The target is a band gap of 1.070 eV for Zn4TeS3 (Cm), with a tolerance of 0.010 eV. The setting varied is the pressure. Each run uses PBE in VASP. Runs were possible only at the settings 0, 2, 4, 6 and 8 GPa.

We begin at 4 GPa. The result is 0.950 eV.
This is too low. One run does not show which direction to go, so a second run is made at 6 GPa. It gives 1.011 eV.
By a linear estimate, the target lies at roughly 7.9 GPa. The run is made at 8 GPa, the nearest available setting. It returns 1.065 eV.
The result falls within the tolerance. In total, the search took three runs.